Target: a density of 2.8 g/cm³, within 0.2 g/cm³, among 14 crystals that contain scandium. Candidates were calculated one by one with PBEsol in GPAW. The candidates with their known mean atomic mass:

| candidate | mean atomic mass (u) |
|---|---|
| Y2ScAlN4 (I4/mmm) | 38 |
| NaScTi2O6 (P4/mmm) | 26 |
| Sc2GaInSe6 (P-6m2) | 75 |
| YSc4AlN6 (Cm) | 32 |
| LaYScTl9 (P3m1) | 176 |
| ScAl2F9 (P4/mmm) | 22 |
| BaSrScTaO6 (F-43m) | 55 |
| Sc2AlP3 (P-6m2) | 35 |
| ScC2 (P6/mmm) | 23 |
| ScCoTe (half-Heusler) | 77 |
| ScNbFe2Mo2 (Imm2) | 74 |
| ScCu2Pd (P4/mmm) | 70 |
| Sc2V2AlGaAs2 (P2_1) | 55 |
| ScNiSb (half-Heusler) | 75 |

For crystals that contain scandium, earlier results show that a higher mean atomic mass mostly goes with a higher density. The choice of candidate follows this. First up is BaSrScTaO6: its density comes out at 6.7 g/cm³. That is too high, so next is a crystal with a lower mean atomic mass: ScAl2F9, at 22 u. It gives 2.8 g/cm³. So ScAl2F9 is the answer, at 2.8 g/cm³, found in two runs.